The question is which strain along [0001] under uniaxial stress brings the maximum atomic spin moment of VSn2 (P6_422) to 0.69 μB, within 0.01 μB. Calculations with PW91 in FLEUR MaX-R8.1 answer it. Before these calculations, each structure was relaxed with PBEsol. Runs are possible only at 0, +1.2, +2.4 and +3.6 %.

The search starts at 0 %. The result is 0.53 μB.

The first setting lay at the edge of the range. The resulting value was too low. The search could only continue in one direction. It continued with +2.4 %. The value there is 0.69 μB. The result lies within the tolerance. No further runs are needed.